Search over 9 crystals that contain indium for a shear modulus of 81.2 GPa, within 2.0 GPa. One PBE calculation per candidate, run in VASP.

Earlier calculations give the formation energy of each candidate:

| candidate | structure | formation energy (eV/atom) |
|---|---|---|
| InNi4Sb | P-6m2 | −0.10 |
| Al2GaIn2Sb5 | R3m | −0.13 |
| InBAsN | P3m1 | −0.03 |
| Ga2InAsP2 | Imm2 | −0.32 |
| GaInPt | half-Heusler | −0.48 |
| Ti2InNi2P | R3m | −0.53 |
| AlIn3As3P | Pm | −0.30 |
| In2Cd | antifluorite | 0.05 |
| InAlN2 | Pmn2_1 | −0.59 |

In earlier results for crystals that contain indium, formation energy and shear modulus mostly move in opposite directions: a higher formation energy goes with a lower shear modulus. The next candidate is chosen on that basis.

InBAsN is calculated first and gives 62.3 GPa. Too low, so a crystal with a lower formation energy is next: Al2GaIn2Sb5 (formation energy −0.13 eV/atom). It gives 22.3 GPa. The rule of thumb fails for Al2GaIn2Sb5: its result moved away from the target. So formation energy is not the only factor. The search goes on. To bring the value up, InAlN2 is chosen for its lower formation energy (−0.59 eV/atom). Result: 80.3 GPa. This crystal is the one that was looked for, and the search ends.